Goal: a volume per atom of 25.5 Å³ (within 0.1 Å³) for Ga7InSe7S (P3m1), reached by changing the biaxial strain in the (0001) plane. Calculations were done with rev-vdW-DF2 in VASP 6.6.1. Calculations could be set up at 0, +1, +2 and +3 % and at no other settings.

Starting at 0 %, we obtained 25.1 Å³.

Because stretching a crystal usually gives it more volume and the last result was too low, the next setting followed directly: +1 %. Its run gave 25.5 Å³.

The value was within the tolerance, so we stopped after two runs.